### Selecting one of the crystals that contain gallium by its elastic constant C11

Target: an elastic constant C11 of 231.38 GPa ± 10.00 GPa. Candidates: 12 crystals that contain gallium. Method: PBEsol, VASP, one candidate per run.

For each candidate, the mean nearest-neighbour distance is already available from previous calculations, as follows.

| candidate | structure | mean nearest-neighbour distance (Å) |
|---|---|---|
| YAlGaInO6 | R3 | 1.988 |
| ScAlGa2O6 | R-3 | 1.923 |
| GaIn3Cd2O8 | R-3m | 2.101 |
| GaAu2 | I4/mmm | 2.763 |
| Al3GaSb4 | P-43m | 2.661 |
| Mn2GaNiN | P4/mmm | 2.021 |
| AlGa2Co2 | P-3m1 | 2.400 |
| Zn4Ga2O7 | P6_3/mmc | 1.957 |
| GaAlP2 | P3m1 | 2.359 |
| GaIn2N3 | I-4m2 | 2.063 |
| Mg3GaP | Pm-3m | 2.622 |
| YGaO3 | R32 | 2.064 |

The choice is guided by earlier results for crystals that contain gallium: in most of them, a larger mean nearest-neighbour distance is accompanied by a lower elastic constant C11.

The search starts with YAlGaInO6, which gives 338.34 GPa.

Too high. Moving to a larger mean nearest-neighbour distance, the search takes GaAlP2, whose mean nearest-neighbour distance is 2.359 Å, and obtains 156.27 GPa.

Below target. Next: GaIn3Cd2O8, smaller mean nearest-neighbour distance (2.101 Å). Result: 227.45 GPa.

The result matches the target of 231.38 GPa, so this crystal is the one looked for, found after three runs.